At what biaxial strain in the (0001) plane does the volume per atom of MnInO3 (P6_3/mmc) come to 12.072 Å³ (within 0.020 Å³)? To find out, we ran PET-OMat-S calculations in UPET. Only a fixed set of settings is available for runs, namely -2.4, -1.6, -0.8 and 0 %.

At 0 %, the first calculation gives 12.184 Å³. We know that stretching a crystal usually gives it more volume. With the current value too high, that points toward -0.8 %, which comes out at 12.077 Å³. With that, the result is inside the tolerance and no further runs are needed.